# The biaxial strain in the (0001) plane at which WMoSe4 (P-6m2) reaches a given mean nearest-neighbour distance

For WMoSe4 (P-6m2), which biaxial strain in the (0001) plane gives a mean nearest-neighbour distance of 2.5583 Å, within 0.0020 Å? Each run is a GFN1-xTB calculation in tblite. The calculations can be done at 0, +1.5, +3 and +4.5 % and at no other setting.

A first calculation at 0 % yields 2.5474 Å. Because stretching a crystal usually moves its atoms apart and the current value is too low, the next setting to try is +3 %. This yields 2.5718 Å. By a linear estimate the target lies near +1.3 %. The nearest setting available is +1.5 %. Result: 2.5590 Å. This lies within the tolerance. The search ends.

The runs described so far are listed below in order.

| strain (%) | mean nearest-neighbour distance (Å) |
|---|---|
| 0 | 2.5474 |
| 3 | 2.5718 |
| 1.5 | 2.5590 |